### Al2O3 (R3m): matching a target band gap by varying the biaxial strain in the (0001) plane

The question was at which biaxial strain in the (0001) plane the band gap of Al2O3 (R3m) reached 4.78 eV, within 0.02 eV. We answered it with r2SCAN calculations in the unnamed code. The available settings were -0.75, 0, +0.75 and +1.5 %. No others could be used.

We started at 0 %. The result was 5.07 eV. This was too high. With one run only, the direction was unknown. A run at +0.75 % gave 4.92 eV. The linear estimate from the last two runs was about +1.45 %. The nearest setting we could use was +1.5 %. There the value was 4.77 eV. That fell within the tolerance. No further run was needed.

Here is the full record of runs, from first to last.

| strain (%) | band gap (eV) |
|---|---|
| 0 | 5.07 |
| 0.75 | 4.92 |
| 1.5 | 4.77 |